At which share of Ca replaced by Sr does the band gap of CaGaGeH (P3m1) reach 0.453 eV, within 0.007 eV? Calculations with revPBE+D3(BJ) in VASP answer this. Only the values 0, 33.3, 66.7 and 100 % can be sampled in the calculations.

The search begins at 100 %, which gives 0.510 eV.
Run one used the outermost setting, and the value came out too high. The remaining settings are all on one side. The search moved to 33.3 %. This run gave 0.436 eV.
The results at 33.3 % and 100 % bracket the target. A run at 66.7 %, between them, gives 0.473 eV.
The results for 33.3 % and 66.7 % lie on either side of the target of 0.453 eV. These settings are neighbours. Neither is within the tolerance, so no setting fits. The nearest result is 0.436 eV, from 33.3 %. Between the two, a straight line reaches the target at about 49 %.